The question here is which of 12 crystals that contain iron has a density of 8.55 g/cm³, within 0.10 g/cm³. The density is calculated one candidate at a time with PBEsol in the unnamed plane-wave code.

To guide the choice, the table below gives the known mean atomic mass of every candidate.

| candidate | structure | mean atomic mass (u) |
|---|---|---|
| MnFe5 | C2/m | 56 |
| Fe3CoNi8 | Pmmm | 58 |
| FeCo3Ni3Ge | P4mm | 60 |
| MnFe3 | Pmma | 56 |
| Ba2FePbO6 | Fm-3m | 63 |
| HfMn3Fe3Si6 | P2 | 52 |
| Al3FeNi4 | Cmmm | 46 |
| V4Fe4BiSb3 | P-43m | 83 |
| FePd | CsCl type | 81 |
| V2AlFe3 | P4/mmm | 49 |
| FeSi | P2_13 | 42 |
| Fe3Ge2 | P-6m2 | 63 |

Since earlier results for crystals that contain iron show that a higher mean atomic mass mostly goes with a higher density, the mean atomic mass serves as a guide in this search. The first candidate is Fe3CoNi8, and its density comes out as 9.10 g/cm³. Since the value is too high, the next candidate is HfMn3Fe3Si6, with a lower mean atomic mass of 52 u. Its result is 7.15 g/cm³. The result lies below the target. We therefore move to a higher mean atomic mass and calculate MnFe5 (56 u), which yields 8.59 g/cm³. Since this is within the tolerance of the target, no further crystals need to be examined.